The question here is at which biaxial strain in the (0001) plane the in-plane stress of Zn6Cd2SeS7 (P3m1) reaches 1.0 GPa, within 0.2 GPa. We answer it with Stillinger-Weber calculations in LAMMPS 22 Jul 2025. Runs can be done at -1.6, -0.8, +0.8 and +1.6 %, but not at any setting in between or beyond.

Our starting point is −0.8 %, which gives −1.1 GPa. The value we have is too low, and we know that more stretching needs more tensile stress. That points us to +0.8 %. This run gives 1.1 GPa. This result is close enough, so no further runs are needed. Between the runs, an interpolated estimate for exactly 1.0 GPa is about +0.727 %.